Target for this search: a band gap of 0.92 eV, within 0.05 eV, among 11 crystals that contain tellurium. The candidates are calculated one by one with GLLB-SC in GPAW. Structural relaxation was carried out separately, with r2SCAN, before the present calculations.

The candidates and their known values of the mean atomic mass are listed below.

```
candidate	mean atomic mass (u)
Zn4Cd4Te5Se3 (Pm)	99.1
Zn3HgTe4 (Cm)	113.4
MgZn2CdTe4 (Pmm2)	97.2
Ge3SnTe4 (C2/m)	105.9
RbInTe2 (I4/mcm)	113.9
TlBiTe2 (R-3m)	167.1
MgTe2 (Pa-3)	93.2
Mg2ZnCdHg2Te6 (Pmn2_1)	116.1
Cd2TeSe (Pmn2_1)	107.8
Ge2PbTe3 (Immm)	122.5
Mg3CdTeS3 (P3m1)	51.1
```

In earlier work on crystals that contain tellurium, crystals with a higher mean atomic mass have mostly shown a smaller band gap. The next candidate is chosen with this in mind. The first calculation, for Zn3HgTe4, yielded 1.08 eV. Too high. Following the rule of thumb, Ge2PbTe3 was chosen next for its higher mean atomic mass of 122.5 u, and it gave 0.95 eV. This identifies the crystal in question, and no further candidates were examined.